Among 13 crystals that contain sodium, which one reaches a Young's modulus of 84 GPa, within 3 GPa? We calculate the Young's modulus with PBEsol in the unnamed plane-wave code, candidate by candidate. Previous calculations already give one property for each candidate. That property is the volume per atom. The table shows it.

| candidate | volume per atom (Å³) |
|---|---|
| KNaY4Cu2S8 (Amm2) | 21.433 |
| K5NaMnCl8 (Immm) | 29.707 |
| NaH3SeO5 (Cc) | 11.651 |
| NaLiGa2Se4 (C222_1) | 25.466 |
| NaTaO3 (R3c) | 11.855 |
| NaLiCr2F8 (Immm) | 11.832 |
| NaMgF3 (Cmcm) | 11.112 |
| NaMgAs (P4/nmm) | 22.748 |
| NaHgP (P6_3mc) | 25.265 |
| NaBiO3 (C2/m) | 15.223 |
| Na2SnO2 (P2_12_12_1) | 16.350 |
| NaLi2Sc3N3Cl3 (Cm) | 14.667 |
| Na3Li3CdBr8 (C2/m) | 24.654 |

We know something from earlier results. In crystals that contain sodium, the Young's modulus is mostly lower when the volume per atom is larger. The search uses this.

Starting with NaBiO3, we obtain 62 GPa. The last result is too low. So the next candidate has a smaller volume per atom: NaLiCr2F8, at 11.832 Å³. It gives 64 GPa. Too low. The next choice is NaMgF3, whose volume per atom is smaller, at 11.112 Å³. Its result is 85 GPa. This crystal is the one sought. The search took three runs.